This search looks among 13 crystals of space group P6_222 for a maximum zone-centre phonon frequency without LO shift of 876.63 cm⁻¹ within 30.00 cm⁻¹. Candidates are taken one by one, and each is calculated with PBEsol in the unnamed code. Each candidate is listed with its mean atomic mass, which is known beforehand.

| candidate | mean atomic mass (u) |
|---|---|
| GeO2 | 34.9 |
| SnO2 | 50.2 |
| TiO2 | 26.6 |
| NbSi2 | 49.7 |
| TaAs2 | 110.3 |
| Al2Sn | 57.6 |
| MoPb2 | 170.1 |
| MoSn2 | 111.1 |
| MoSi2 | 50.7 |
| SiO2 | 20.0 |
| MoC2 | 40.0 |
| WSi2 | 80.0 |
| TaSi2 | 79.0 |

For crystals of space group P6_222, earlier results suggest that the maximum zone-centre phonon frequency without LO shift is mostly lower where the mean atomic mass is higher. We use this as a guide. Starting with MoPb2, we obtain 155.90 cm⁻¹. The value is too low. WSi2, whose mean atomic mass is lower at 80.0 u, comes next and gives 419.36 cm⁻¹. The result lies below the target, so we pick TiO2, whose mean atomic mass of 26.6 u is lower. Its result is 974.72 cm⁻¹. From a straight line through the two most recent results, the target corresponds to a mean atomic mass of about 36.0 u. The closest remaining crystal is GeO2 (34.9 u), with a result of 1003.78 cm⁻¹. Contrary to the rule of thumb, GeO2 takes us away from the target. More than the mean atomic mass is at play, so the search continues. Since the result is above the target, the next candidate should have a higher mean atomic mass. We choose SnO2 (50.2 u), which gives 883.24 cm⁻¹. With this result inside the tolerance, the search stops here, after five runs.